Selecting one of the crystals of space group P-3m1 by its formation energy

Which of 12 crystals of space group P-3m1 has a formation energy of -0.36 eV/atom, within 0.03 eV/atom? The formation energy is calculated for one candidate at a time with PBE+D3(BJ) in GPAW.

The mean atomic mass of each candidate is already known and is listed below:

```
candidate  mean atomic mass (u)
ZrPtSe2S2                  84.7
ZrHf2S6                    71.2
Ti3AgSe6                   72.5
WSeS                       98.3
PtSn2S6                    69.4
MoTeSe                    100.8
ZrPt2Se6                  106.1
Ga4GeTe7                  103.7
W2TeSe3                   122.0
NbTeS                      84.2
BiTe                      168.3
NbWSe4                     98.8
```

The choice is guided by a trend seen in earlier results for crystals of space group P-3m1: those with a higher mean atomic mass mostly show a higher formation energy.

1. The calculation for ZrHf2S6, the first candidate, gives -1.70 eV/atom.
2. That is too low, so a crystal with a higher mean atomic mass comes next: BiTe, whose mean atomic mass is 168.3 u. It gives -0.19 eV/atom.
3. That is too high, so a crystal with a lower mean atomic mass comes next: W2TeSe3, whose mean atomic mass is 122.0 u. It gives -0.42 eV/atom.

The search ended without a match. Judging by the results so far and the rule that guided the search, the wanted crystal should have a mean atomic mass between 122.0 u and 168.3 u, but none of the untried candidates falls in that range. The closest result was that of W2TeSe3, at -0.42 eV/atom.